Which of 8 crystals of space group R-3c has a maximum zone-centre phonon frequency without LO shift of 373.6 cm⁻¹, to within 10.0 cm⁻¹? We calculate the maximum zone-centre phonon frequency without LO shift one candidate at a time with PBE in VASP.

Earlier calculations give the mean nearest-neighbour distance for every candidate, as listed here.

| candidate | mean nearest-neighbour distance (Å) |
|---|---|
| WO3 | 1.9174 |
| Ba4PdO6 | 2.3266 |
| LiBiS3 | 2.4560 |
| LuCrO3 | 2.0060 |
| LiBiSe3 | 2.5544 |
| Y2O3 | 2.2441 |
| LaAlO3 | 2.0359 |
| LiBiO3 | 1.9690 |

For crystals of space group R-3c, earlier results suggest that as the mean nearest-neighbour distance rises, the maximum zone-centre phonon frequency without LO shift tends to fall. That helps in choosing which candidate to try. Our first choice is WO3, with a result of 1034.9 cm⁻¹. The result is above the target. Next is LiBiS3, with a larger mean nearest-neighbour distance of 2.4560 Å, which gives 379.1 cm⁻¹. The search ends here, since this crystal is the one sought.